## The band gap of crystals that contain zinc and a search for a target value

There are 11 crystals that contain zinc to choose from. The aim is a band gap of 0.854 eV, within 0.060 eV. Candidates are calculated one after the other with LDA in CP2K. The geometries come from an earlier relaxation with PBE, a separate method.

The mean atomic mass of all candidates is already available. It is listed below.

```
candidate          mean atomic mass (u)
NaZnP2HO7 (P-1)                      22
Mg2Zn2CdO5 (R3m)                     37
Ca2Zn2CdO5 (R3m)                     40
ZnCdHgS3 (P3m1)                      79
Zn4CdCuO6 (Cm)                       44
Zn2Cd3CuO6 (P3m1)                    52
ZnO (wurtzite)                       41
Zn2As2O7 (C2/m)                      36
K4ZnP2 (R-3m)                        41
Zn3Cd3P4 (P-43m)                     66
ZnPb2Te2S (P3m1)                    128
```

We use a rule from earlier results for crystals that contain zinc. In these crystals, the band gap mostly falls as the mean atomic mass rises. So a higher mean atomic mass points to a smaller band gap.

We start with Zn4CdCuO6. The calculation gives 0.000 eV. The value lies below the target. So the next candidate should have a lower mean atomic mass. We take NaZnP2HO7, whose mean atomic mass is 22 u. The result is 4.218 eV. The last two results define a straight line. That line reaches the target at a mean atomic mass of about 40 u. Of the candidates left, Ca2Zn2CdO5 is nearest (40 u). It yields 0.859 eV. The result lies within the tolerance. So this is the crystal sought.